The formation energy of crystals that contain magnesium and the choice of a candidate

The aim is to find, among 13 crystals that contain magnesium, one with a formation energy of -0.41 eV/atom within 0.07 eV/atom. Candidates are calculated one at a time with PBEsol in VASP.

The table below lists the volume per atom for each candidate, taken from earlier calculations.

```
candidate	volume per atom (Å³)
Mg2ZnCdSe4 (Pm)	25.7
LuMgGa3In3 (P-4m2)	20.7
Mg4SiGe2SnO12 (P1)	11.0
MgGePN (P3m1)	16.7
MgCdWGeO6 (R3)	12.3
MgMn4O8 (R-3m)	10.3
CaYbMg4Bi4 (C2/m)	29.1
Li4Mg4BiAs3 (P-43m)	20.9
Li2MgGa (P6_3/mmc)	18.7
MgHg2Te3 (I-4m2)	34.2
BaMg2Tl (Heusler)	27.8
MgZn4CdO6 (Cm)	12.5
MgFe2O4 (spinel)	10.5
```

The choice is guided by earlier results for crystals that contain magnesium: in these, a larger volume per atom mostly accompanies a higher formation energy. The search begins with MgZn4CdO6. Its formation energy is calculated as -1.61 eV/atom. This is too low, so a crystal with a larger volume per atom is taken next: Mg2ZnCdSe4, whose volume per atom is 25.7 Å³. It gives -0.90 eV/atom. As the value is below the target, CaYbMg4Bi4 is tried next, having a larger volume per atom (29.1 Å³). It yields -0.58 eV/atom. Since the result is too low, MgHg2Te3 is chosen next for its larger volume per atom of 34.2 Å³. The result is -0.36 eV/atom. This crystal fulfils the requirement. No further candidates are examined.